Which of the 14 crystals of three elements has a bulk modulus of 128.6 GPa, within 4.0 GPa? We calculate the bulk modulus of one candidate after another with SevenNet-0 in SevenNet. We begin from the mean nearest-neighbour distances obtained in earlier calculations, shown for each candidate in the table that follows.

```json
[
  {"candidate": "Ga3SbAs2", "structure": "P3m1", "mean nearest-neighbour distance (Å)": 2.510},
  {"candidate": "MgZn3Se4", "structure": "R3m", "mean nearest-neighbour distance (Å)": 2.496},
  {"candidate": "CuAg11Sn4", "structure": "Pm", "mean nearest-neighbour distance (Å)": 2.935},
  {"candidate": "ZrMnO3", "structure": "R3c", "mean nearest-neighbour distance (Å)": 2.087},
  {"candidate": "YZrHf2", "structure": "Pmm2", "mean nearest-neighbour distance (Å)": 3.198},
  {"candidate": "ThSn2O6", "structure": "P-31m", "mean nearest-neighbour distance (Å)": 2.125},
  {"candidate": "In2Co3Bi2", "structure": "C2/m", "mean nearest-neighbour distance (Å)": 2.634},
  {"candidate": "TiPd3Si8", "structure": "Pm-3m", "mean nearest-neighbour distance (Å)": 2.505},
  {"candidate": "CoCu2S4", "structure": "Imma", "mean nearest-neighbour distance (Å)": 2.257},
  {"candidate": "FeMoB2", "structure": "I4_1md", "mean nearest-neighbour distance (Å)": 2.011},
  {"candidate": "K2ZnH4", "structure": "I4/mmm", "mean nearest-neighbour distance (Å)": 2.096},
  {"candidate": "TaSi3Ge4", "structure": "P-43m", "mean nearest-neighbour distance (Å)": 2.454},
  {"candidate": "Pd4Si3Ge", "structure": "P2_1/m", "mean nearest-neighbour distance (Å)": 2.473},
  {"candidate": "La2SiGe", "structure": "Amm2", "mean nearest-neighbour distance (Å)": 2.893}
]
```

For crystals of three elements, earlier results indicate that the mean nearest-neighbour distance and the bulk modulus mostly move in opposite directions, with a larger mean nearest-neighbour distance going with a lower bulk modulus. We let this guide the search.

Beginning with La2SiGe, we find a bulk modulus of 60.6 GPa.

Since the result is below the target, we turn to a crystal with a smaller mean nearest-neighbour distance, namely Pd4Si3Ge (2.473 Å). It gives 129.4 GPa.

We have therefore found the crystal in question and can stop here.